At which strain along [001] under uniaxial stress does the density of states near the Fermi level of Cu2PdPtO4 (P2/m) reach 0.647 states/eV per atom, within 0.004 states/eV per atom? We answer this with a series of optB88-vdW calculations in SIESTA 5.4.2. All structures had previously been relaxed with r2SCAN, a different method from the one used for the properties. Because the runs could be performed only at -3, -2, -1 and 0 %, the search for the wanted value is restricted to these settings.

We begin at 0 %, which yields 0.735 states/eV per atom. With the first run at a limit of the range and its value too high, the search could move in one direction only. It turned next to −1 %, and the result was 0.726 states/eV per atom. The direction was right, the distance not yet sufficient, so the next run at −3 % gives 0.647 states/eV per atom. This meets the target of 0.647 states/eV per atom within the tolerance, and the search stops.